The pressure that gives K2TeOF4 (Cmcm) a chosen mean nearest-neighbour distance

The aim is to find the pressure at which the mean nearest-neighbour distance of K2TeOF4 (Cmcm) reaches 2.122 Å, within 0.005 Å. Calculations with PBEsol in Quantum ESPRESSO 7.5 answer this. Runs were possible only at the settings 0, 5, 10 and 20 GPa.

A first calculation at 5 GPa returns 2.147 Å. The result so far is too high. It is known that pressure usually brings the atoms closer together. The next run therefore uses 10 GPa. It gives 2.122 Å. The result falls within the tolerance. In total, the search took two runs.